**Exercise: searching bismuth-doped crystals for a wanted maximum gap near the Fermi level**

Exercise: which of 13 bismuth-doped crystals has a maximum gap near the Fermi level of 1.653 eV, within 0.100 eV? The maximum gap near the Fermi level is calculated with PBEsol in the unnamed plane-wave code, one candidate at a time.

Earlier calculations give the distance to the site's neighbours of each candidate. They are listed below.

```
candidate,crystal structure,defect,mean distance to neighbours (Å)
WO3,P2_1/c,"Bi-doped, cell of 32 atoms",2.0739
Mg2GeO4,spinel,"Bi-doped, cell of 56 atoms",2.0955
SrCaTi2O6,I-42m,"Bi-doped, cell of 40 atoms",2.5410
Ta2O5,C2/c,"Bi-doped, cell of 28 atoms",2.0949
Zn2CdHgSe2S2,Pm,"Bi-doped, cell of 32 atoms",2.7626
MnHg2S3,I-4m2,"Bi-doped, cell of 24 atoms",2.7062
ScTaO4,P2/c,"Bi-doped, cell of 24 atoms",2.1054
Si,Cmcm,"Bi-doped, cell of 60 atoms",2.6607
Ge4Sn2Te3Se3,Cm,"Bi-doped, cell of 36 atoms",3.0567
CaAl2O4,P2_1/m,"Bi-doped, cell of 28 atoms",2.5894
Si2GeO6,C2,"Bi-doped, cell of 36 atoms",2.0882
PbTe,rock salt,"Bi-doped, cell of 32 atoms",3.1978
GeO2,Pbcn,"Bi-doped, cell of 24 atoms",2.1561
```

What do earlier results tell us? For bismuth-doped crystals, the maximum gap near the Fermi level is mostly smaller when the distance to the site's neighbours is larger. We pick candidates with this in mind.

The first candidate is Bi-doped Si2GeO6. Its maximum gap near the Fermi level comes out as 3.139 eV.

We are too high. A crystal with a larger distance to the site's neighbours should help. Bi-doped Si has 2.6607 Å and gives 0.203 eV.

This is too low. So we pick a crystal with a smaller distance to the site's neighbours: Bi-doped Ta2O5, with 2.0949 Å. It gives 1.604 eV.

The search ends here, since this crystal is the one we looked for.